## Identifying a crystal with a required band gap among crystals that contain nitrogen

The aim of this search is to identify, among 13 crystals that contain nitrogen, one whose band gap equals 4.630 eV to within 0.100 eV. Each candidate was calculated individually with GPAW 26.7.0 at the MS2 level. Prior to these calculations, the geometries were optimised with PBE. The mean atomic mass of each candidate is already known and is listed below.

\begin{tabular}{lrr}
\hline
candidate & structure & mean atomic mass (u) \\
\hline
Sc2GaInN4 & Cmmm & 41.3 \\
AlGa2N3 & R3 & 34.7 \\
InAlN2 & R3m & 42.5 \\
TiN & rock salt & 30.9 \\
AlBN2 & P3m1 & 16.5 \\
ScAlN2 & P3m1 & 25.0 \\
AlGa2SbN2 & P3m1 & 52.7 \\
YAlN2 & R3m & 36.0 \\
TaN & WC type & 97.5 \\
Sc2AlN3 & P-3m1 & 26.5 \\
WBrN & Cmmm & 92.6 \\
TaN & rock salt & 97.5 \\
Al2GaP2N & P3m1 & 33.3 \\
\hline
\end{tabular}

Previous results for crystals that contain nitrogen show a general tendency for the band gap to be smaller when the mean atomic mass is higher, and candidates were chosen with this in mind.

The first candidate is AlGa2N3, for which the band gap comes out at 2.576 eV. Since the result is too low, a candidate with a lower mean atomic mass was selected, namely AlBN2 (16.5 u), which gives 4.568 eV. The search thus ends with this crystal, whose value agrees with the target of 4.630 eV within the tolerance.